This search varies the thickness of a film with (110) faces for AgGaS2 (I-42d) until its minimum direct gap comes within 0.030 eV of 2.202 eV. Each run uses r2SCAN+D4 in the unnamed plane-wave code. Runs are possible only at 4.1, 6.1, 8.2 and 10.2 Å.

The first run, at 4.1 Å, gives 3.063 eV. The first run sits at an end of the available range, and its value is too high. This leaves settings on one side only. The next run uses 6.1 Å and gives 2.373 eV. The last step went the right way but not far enough, so the next run goes on to 8.2 Å. It gives 2.269 eV. The change points the right way but falls short. We continue to 10.2 Å and get 2.184 eV. The result is close enough to the target of 2.202 eV. The search stops here.

In order of execution, the runs are as follows.

| thickness (Å) | minimum direct gap (eV) |
|---|---|
| 4.1 | 3.063 |
| 6.1 | 2.373 |
| 8.2 | 2.269 |
| 10.2 | 2.184 |